Which of 9 crystals that contain thorium has a minimum optical phonon frequency of 40 cm⁻¹, within 4 cm⁻¹? We calculate the minimum optical phonon frequency one candidate at a time with r2SCAN in VASP. Earlier work has given us the mean nearest-neighbour distance for all candidates, shown in the following table.

| candidate | mean nearest-neighbour distance (Å) |
|---|---|
| Th3Ge2 (P4/mbm) | 2.970 |
| ThAl2 (P6/mmm) | 2.790 |
| Th2Au (I4/mcm) | 3.132 |
| Th3Al2 (P4/mbm) | 3.033 |
| ThPt3 (Cu3Au type) | 2.983 |
| ThSbTe (P4/nmm) | 3.242 |
| ThB6 (Pm-3m) | 1.823 |
| ThSbSe (P4/nmm) | 3.038 |
| ThRu2 (cubic Laves) | 2.857 |

For crystals that contain thorium, earlier results suggest a simple guide: a larger mean nearest-neighbour distance usually comes with a lower minimum optical phonon frequency.

The search begins with Th3Al2, which gives 47 cm⁻¹. Too high. We move to Th2Au, whose mean nearest-neighbour distance is larger at 3.132 Å, and get 41 cm⁻¹. That matches the target of 40 cm⁻¹, so this is the crystal we were looking for, found after two runs.